This search looks for the strain along the line at right angles to a shortest lattice vector under uniaxial stress that gives PbO (single layer) a minimum direct gap of 5.235 eV, within 0.006 eV. All runs use GLLB-SC in GPAW. The structures used here come from an earlier relaxation with r2SCAN. Only a fixed set of settings is available for runs, namely -2.4, -1.2, 0, +1.2 and +2.4 %.

Starting at 0 %, we get 5.182 eV.

That is too low, and from one run we cannot tell which way to go, so the second run is at +2.4 %. It gives 5.238 eV. The target of 5.235 eV is met within the tolerance, and the search ends here.